Which of 12 crystals that contain tantalum has a formation energy of −0.7602 eV/atom, give or take 0.1000 eV/atom? To answer this, we calculate the formation energy of one candidate after another, using PBEsol in VASP 6.6.1.

From earlier calculations we know the mean nearest-neighbour distance of each candidate, and these values are collected in the table that follows.

| candidate | mean nearest-neighbour distance (Å) |
|---|---|
| YTaSiGeO8 (I-4) | 1.79 |
| Ta2Te2S9 (Fdd2) | 2.35 |
| Ta5NbN6 (P-62m) | 2.08 |
| HfTaO4 (P2_1/c) | 2.03 |
| TaV2 (cubic Laves) | 2.64 |
| Sr2LaTaO6 (R-3) | 2.13 |
| TaNbCo9Mo (R3m) | 2.45 |
| TaVO4 (P2_1/c) | 1.98 |
| TiTa4Ru5 (P4/mmm) | 2.70 |
| BaSrTa2O6 (Amm2) | 2.16 |
| LaTaSi2O8 (I-4m2) | 1.74 |
| Li3TaS4 (P-43m) | 2.36 |

Since earlier results for crystals that contain tantalum show that those with a larger mean nearest-neighbour distance mostly have a higher formation energy, we let the mean nearest-neighbour distance guide our choice. The calculation for BaSrTa2O6, our first candidate, yields −2.8171 eV/atom. The result lies below the target. Following the rule of thumb, we pick a crystal whose mean nearest-neighbour distance is larger, namely TaV2 (2.64 Å), and obtain −0.1080 eV/atom. A straight line through the last two results puts the target at a mean nearest-neighbour distance of about 2.52 Å. Of the candidates left, TaNbCo9Mo is closest, at 2.45 Å. It gives −0.2042 eV/atom. The result lies above the target. Following the rule of thumb, we pick a crystal whose mean nearest-neighbour distance is smaller, namely Ta2Te2S9 (2.35 Å), and obtain −0.3680 eV/atom. The results collected so far, read together with the rule behind the search, place the mean nearest-neighbour distance of the wanted crystal between 2.16 Å and 2.35 Å. Since no candidate that remains untried has a mean nearest-neighbour distance in that interval, the search stops here. The nearest value came from Ta2Te2S9, which gave −0.3680 eV/atom.